**Finding the share of In replaced by Ga at which In4SbP3 (P-43m) reaches a target Poisson's ratio**

For In4SbP3 (P-43m), the aim is to find the share of In replaced by Ga at which the Poisson's ratio comes to 0.2835, within 0.0020, using PBE calculations in VASP. Only the settings 0, 25, 50 and 75 % were available for the runs.

First, 25 % is tried, giving 0.2724.

One run does not reveal in which direction a higher value lies, so a second run is made at 50 %. The result is 0.2603.

A straight line through the last two runs reaches the target at about 2 %. The nearest available setting is 0 %, and it gives 0.2835.

Since this result is close enough to the target of 0.2835, the search ends.

The table below lists all runs described above, in the order in which they were carried out.

```
share replaced (%)  Poisson's ratio
25                           0.2724
50                           0.2603
0                            0.2835
```